Which of 11 crystals of space group I-4 has a minimum direct gap of 2.192 eV, within 0.080 eV? We calculate the minimum direct gap for one candidate at a time, with r2SCAN in VASP. Structures come from an earlier relaxation with PBEsol. For guidance, the table gives the mean atomic mass of every candidate, already known.

```
candidate   mean atomic mass (u)
MgZn4O5                    36.58
HfZn4SiO8                  42.58
AlAsO4                     27.65
Al4GaAs5                   55.23
Si5PbN8                    32.83
AlInCu2Te4                 97.41
Cd5Te4Se                  115.14
BaSrHfTiO6                 54.73
MgGa2GeN4                  36.55
ZrSnSe4                    87.64
ZnCu2GeSe4                 72.62
```

Earlier results show that for crystals of space group I-4 the mean atomic mass and the minimum direct gap mostly move in opposite directions: a higher mean atomic mass, a smaller minimum direct gap. The choice follows this rule. ZrSnSe4 comes first and gives 1.390 eV. The result is below the target, so the next candidate has a lower mean atomic mass. ZnCu2GeSe4, at 72.62 u, gives 0.288 eV. ZnCu2GeSe4 breaks the rule of thumb, moving the result away from the target. So mean atomic mass is not all that counts, and the search goes on. Since the value is too low, we pick AlAsO4, whose mean atomic mass is lower at 27.65 u. The result is 5.093 eV. A straight line through the last two results meets the target at a mean atomic mass of about 54.80 u, so we calculate BaSrHfTiO6, the nearest remaining at 54.73 u, and get 2.980 eV. Linear estimate from the last two results: mean atomic mass about 64.83 u. Nearest remaining: Al4GaAs5, with 55.23 u, giving 2.233 eV. This crystal is therefore the one looked for. Search complete after five runs.